The task is to find, among 11 films with (010) faces, a crystal whose ionisation energy is 5.217 eV, to within 0.100 eV. Each candidate is calculated in turn with rev-vdW-DF2 in CP2K. The crystal structures were relaxed beforehand with PBE, a different method from the one used for these values.

The following table shows the band gap of the candidates, as found in earlier calculations.

| candidate | crystal structure | film | band gap (eV) |
|---|---|---|---|
| Rb2NiTe2(010) | Immm | 8.2 Å | 0.54 |
| AlIn2AsP2(010) | Imm2 | 12.4 Å | 1.12 |
| ZrHfO4(010) | – | 10 Å, O at the surface | 3.31 |
| Si3Ge3SnC(010) | Cm | 3.8 Å | 0.71 |
| ZrHfSO3(010) | – | 10 Å, S at the surface | 2.35 |
| Ga5AsP4(010) | Cm | 3.9 Å | 1.81 |
| Ga2InN3(010) | Imm2 | 5.0 Å | 0.96 |
| Sc4InN5(010) | Immm | 6.8 Å | 0.72 |
| LiSbSe2(010) | P2_1/m | 11.5 Å | 0.43 |
| Ge3TeSeS(010) | Cm | 4.0 Å | 0.92 |
| ZrHfSeO3(010) | – | 10 Å, Se at the surface | 1.91 |

The choice is guided by earlier results for films with (010) faces. In these, a larger band gap mostly comes with a higher ionisation energy.

First we calculate ZrHfSeO3(010) and obtain 6.663 eV. Too high. Sc4InN5(010), with a smaller band gap of 0.72 eV, comes next. It yields 4.126 eV. Joining the last two results with a straight line points to a band gap near 1.23 eV. The closest remaining candidate is AlIn2AsP2(010), at 1.12 eV, which yields 5.340 eV. A linear estimate from the two most recent results suggests a band gap of roughly 1.08 eV. The closest candidate left is Ga2InN3(010), at 0.96 eV, which yields 6.043 eV. Contrary to the rule of thumb, Ga2InN3(010) takes us further from the target. This shows that the band gap is not the only thing that matters, and we go on. With the value too high, Ge3TeSeS(010) comes next for its smaller band gap of 0.92 eV, and it gives 5.193 eV. Since the result lies within the tolerance of the target, this is the crystal we were searching for.